Among 12 films that contain gallium, one with an electron affinity of 3.175 eV is sought. The tolerance is 0.070 eV. Calculations use PBE+D4 in CP2K and cover one candidate per run. The crystal structures had been relaxed with PBE before these calculations.

The following table gives the band gap of the candidates. These values come from earlier calculations.

\begin{tabular}{lrrr}
\hline
candidate & crystal structure & film & band gap (eV) \\
\hline
AlGaPN(11-20) & R3m & 7.0 Å & 0.684 \\
Al4GaP5(11-20) & R3m & 3.9 Å & 2.269 \\
CsRbGa2S4(100) & C2 & 10.6 Å & 2.336 \\
AlGa3SbAs3(11-20) & P3m1 & 4.1 Å & 1.723 \\
Ga2O3(100) & C2/m & 18.2 Å & 1.961 \\
GaBPN(11-20) & R3m & 9.6 Å & 0.923 \\
Ga2SbP(11-20) & R3m & 6.2 Å & 0.179 \\
AlGa4P5(100) & Imm2 & 5.8 Å & 0.551 \\
GaCuAsBr(11-20) & R3m & 8.1 Å & 1.312 \\
GaInAsP(11-20) & R3m & 10.3 Å & 0.948 \\
GaCuAsCl(010) & Cc & 7.9 Å & 1.184 \\
AlGaO3(0001) & R-3 & 17.9 Å & 3.538 \\
\hline
\end{tabular}

Among films that contain gallium, a larger band gap mostly goes with a smaller electron affinity. Earlier results show this. The search uses it as a guide.

1. The search starts with GaCuAsBr(11-20). The calculated electron affinity is 3.856 eV.
2. Too high. The next pick is Al4GaP5(11-20), whose band gap is larger, at 2.269 eV. It gives 3.963 eV.
3. Against expectation, Al4GaP5(11-20) moved the result away from the target. The band gap does not explain everything. Since the value is too high, AlGaO3(0001) follows. Its band gap of 3.538 eV is larger. The calculation gives 3.192 eV.

Its value meets the target of 3.175 eV within the tolerance. The search stops with this crystal.